Choosing the share of P replaced by N that gives InP (zinc blende) a target volume per atom

In this exercise we ask at which share of P replaced by N the volume per atom of InP (zinc blende) reaches 24.6 Å³, within 0.6 Å³. We answer it with PBE calculations in Quantum ESPRESSO. Keep in mind that results can be obtained for 0, 25, 50, 75 and 100 % only, so those are the settings we can check.

We start at 75 %. The result is 18.3 Å³. The result falls short, and we do not yet know which way to move. Trying 25 % gives 23.5 Å³. Since the last change went the right way but not far enough, the next setting is 0 %. It gives 26.4 Å³. Settings 0 % and 25 % sit next to each other and bracket the target of 24.6 Å³, but both results fall outside the tolerance. So there is no setting to report, only the closest one, 25 %, which gives 23.5 Å³. Interpolating linearly between the two gives an estimate of about 16 %.